## Picking a crystal by band gap among crystals that contain cadmium

Among 8 crystals that contain cadmium, I looked for one with a band gap of 1.782 eV, give or take 0.060 eV. Each candidate was calculated separately with HSE06+D3(BJ) in the unnamed plane-wave code. The crystal structures were relaxed beforehand with a different method, PBEsol. The table lists the mean atomic mass of each candidate, which was known beforehand:

```
candidate	structure	mean atomic mass (u)
Cd4HgS5	Imm2	81
MgCdH3F	Amm2	26
Mg2Zn3CdO6	R3	38
TiCdCu2S4	I-42m	52
MgZn3Cd2O6	R3	45
ZnCdO2	P3m1	52
Mg2CdHg3O6	R3	72
Cd6SeS5	P-4m2	76
```

Earlier results for crystals that contain cadmium show that a higher mean atomic mass mostly goes with a smaller band gap, so that's a useful guide for picking the next candidate.

Starting with Mg2CdHg3O6, the calculated band gap is 0.725 eV. Too low. Moving to a lower mean atomic mass, the next candidate is MgZn3Cd2O6 (45 u), which gives 2.246 eV. That's too high, so next is a crystal with a higher mean atomic mass: TiCdCu2S4, at 52 u. It gives 1.782 eV. This one meets the target of 1.782 eV, so the search ends here after three runs.